This search looks for the biaxial strain in the (100) plane at which NbRu3O8 (Cmmm) reaches an in-plane stress of 5.53 GPa, within 0.60 GPa. I ran the calculations with GFN1-xTB in tblite 0.8.0. Calculations can be carried out at -2, -1, +1 and +2 % and at no other setting.

Starting point: -2 %, result -6.59 GPa. At this point the result is too low. I know that more stretching needs more tensile stress, so the next setting to try is +1 %. It gave 3.05 GPa. A straight line through the last two runs reaches the target at about +1.8 %. The nearest available setting is +2 %, which gave 5.82 GPa. The result lies within the tolerance of the target, so no further runs are needed.

The following table gives each run I performed, in the order in which it was done.

```
strain (%)  in-plane stress (GPa)
-2                          -6.59
1                            3.05
2                            5.82
```